Which of 8 films with (110) faces has an ionisation energy of 7.778 eV, within 0.200 eV? I calculate the ionisation energy with HISS in the unnamed plane-wave code, one candidate at a time. All structures come from an earlier relaxation with HSE06.

I start from the band gap of each candidate, known from earlier calculations:

| candidate | crystal structure | film | band gap (eV) |
|---|---|---|---|
| TiO2(110) | Pbcn | 3.5 Å | 5.734 |
| Mg2V2O7(110) | C2/m | 15.1 Å | 5.110 |
| MoO2(110) | fluorite | 8.7 Å | 2.897 |
| CdSn4Se5(110) | I4/m | 13.2 Å | 1.065 |
| Pb7Se2S5(110) | C2/m | 8.2 Å | 1.883 |
| HfO2(110) | Pca2_1 | 3.6 Å | 6.396 |
| NiMoO4(110) | Cmcm | 9.4 Å | 3.891 |
| In2GeTe(110) | I-42d | 9.0 Å | 1.460 |

I choose the next candidate using a trend from earlier results: in films with (110) faces, a larger band gap mostly comes with a higher ionisation energy.

My first calculation is for TiO2(110), and it gives 9.442 eV. That is too high, so I turn to a crystal with a smaller band gap: MoO2(110), whose band gap is 2.897 eV. It gives 5.572 eV. From the last two results, a straight line suggests a band gap near 4.514 eV. I take Mg2V2O7(110), the nearest of those left at 5.110 eV, and obtain 9.244 eV. The linear estimate from the last two results is a band gap of about 4.226 eV. Among the remaining crystals, NiMoO4(110) with 3.891 eV is nearest, and its result is 6.874 eV. My four runs did not turn up the crystal I was after. Judging by the results and by the rule that steered the search, its band gap ought to lie between 3.891 eV and 5.110 eV. I have no untried candidate there, so I stop. The best I found was NiMoO4(110), at 6.874 eV.